Target mean nearest-neighbour distance within a set of crystals that contain vanadium

The aim is to find which of 12 crystals that contain vanadium has a mean nearest-neighbour distance of 2.61 Å, to within 0.03 Å. The mean nearest-neighbour distance is calculated for one candidate at a time with r2SCAN in the unnamed code. For each candidate, the mean atomic mass is available in advance, as follows.

```
candidate  structure  mean atomic mass (u)
Ti2VGe6         C222                    65
ZrTi2VSi4       Pmmm                    44
NbV2C3         P-3m1                    38
V5Ru            Cmmm                    59
VSi             Cmmm                    40
TiVO4          I-4m2                    27
BiVO4         P4/nbm                    54
TaV2MoSi4       Pmm2                    61
HfNb2VN4       P-6m2                    59
VMo7          P4/mmm                    90
VW2CN2          Amm2                    76
VCu3          P4/mmm                    60
```

For crystals that contain vanadium, previous results indicate that the mean nearest-neighbour distance is mostly larger where the mean atomic mass is higher, and the search makes use of this. NbV2C3 is taken first, and its mean nearest-neighbour distance is 2.12 Å. Since the result is below the target, Ti2VGe6 is chosen next for its higher mean atomic mass of 65 u. Its result is 2.62 Å. This crystal is therefore the one being looked for.